Using PBE in VASP 6.6.1, I searched for the strain along [001] under uniaxial stress at which Ir2RuW (Pmm2) has a volume per atom of 14.70 Å³, with a tolerance of 0.01 Å³. For this part of the report, the only settings that could be modelled were -1, 0, +1 and +2 %.

Starting at 0 % gives a value of 14.55 Å³.

It is known that stretching a crystal usually gives it more volume. As the result up to this point was too low, this pointed towards +2 %, which gave 14.71 Å³.

The result is within the tolerance of the target, so the search finished after two runs.

Interpolation between the runs places exactly 14.70 Å³ at about +1.87 %.